We search for the biaxial strain in the (100) plane that brings the volume per atom of WMoO6 (P4cc) to 13.434 Å³, allowing 0.020 Å³, using r2SCAN in the unnamed code. Calculations can be done at -1.5, -1, -0.5 and 0 % only, which sets the resolution of the answer.

We start at 0 % and obtain 13.552 Å³. So far the result is too high. It is known that stretching a crystal usually gives it more volume. This points to −0.5 % as the next setting, which yields 13.439 Å³. This is within the tolerance, so the search stops here.